A crystal with a chosen volume per atom from among crystals of space group Fddd

The task is to find one of 10 crystals of space group Fddd whose volume per atom is 16.19 Å³, within 0.30 Å³. The volume per atom is obtained from calculations with SevenNet-0 in SevenNet, made for a single candidate at a time. What is known in advance is the mean atomic mass of each candidate, set out below.

| candidate | mean atomic mass (u) |
|---|---|
| TiGe2 | 64 |
| GeO2 | 35 |
| TiAl2 | 34 |
| Nb | 93 |
| TaSi2 | 79 |
| SnO2 | 50 |
| RbC8 | 20 |
| SiO2 | 20 |
| TiSi2 | 35 |
| In2Ir | 141 |

For crystals of space group Fddd, earlier results suggest a simple guide: a higher mean atomic mass usually comes with a larger volume per atom. The choice of candidates follows this rule. Taking GeO2 as the first candidate, we obtain a volume per atom of 16.92 Å³. This is too high, so a crystal with a lower mean atomic mass comes next: RbC8, whose mean atomic mass is 20 u. It gives 13.74 Å³. Taking the last two results as lying on a straight line, one expects the target near a mean atomic mass of 32 u. We therefore calculate TiAl2, whose mean atomic mass of 34 u is the closest left, and obtain 16.43 Å³. TiAl2 meets the target with 16.43 Å³, after three runs in all.